Which share of Se replaced by S gives Y4P2Se3 (P-43m) the lattice parameter a we want

For Y4P2Se3 (P-43m), I searched for the share of Se replaced by S that gives a lattice parameter a of 6.480 Å, within 0.009 Å. The runs used PET-MAD-S 1.6 in UPET. At the moment the only settings I can compute are 0, 33.3, 66.7 and 100 %.

I started at 0 %. That gives 6.605 Å.

My first run sat at the very end of the available settings. Its value came out too high. So the search can only move in one direction. I ran 66.7 % next. The result is 6.486 Å. This is close enough to 6.480 Å. The search ends after two runs.